### Al2SiO5 (P-1): adjusting pressure to reach a chosen band gap

We want to find the pressure at which the band gap of Al2SiO5 (P-1) reaches 7.863 eV, within 0.010 eV. To answer this, we run calculations with mBJ in VASP. The crystal structures come from an earlier relaxation with r2SCAN. Our runs are limited to the settings 0, 1.5, 3 and 4.5 GPa.

At 0 GPa, our first run yields 7.645 eV. I start at one end of the range, and the result falls short. This leaves settings on one side only. With 1.5 GPa, the value becomes 7.719 eV. The last two runs suggest, by a straight line, that the target lies at about 4.4 GPa. We therefore run at 4.5 GPa, the closest available choice, and get 7.862 eV. This lies within the tolerance of the target, so the search ends after three runs.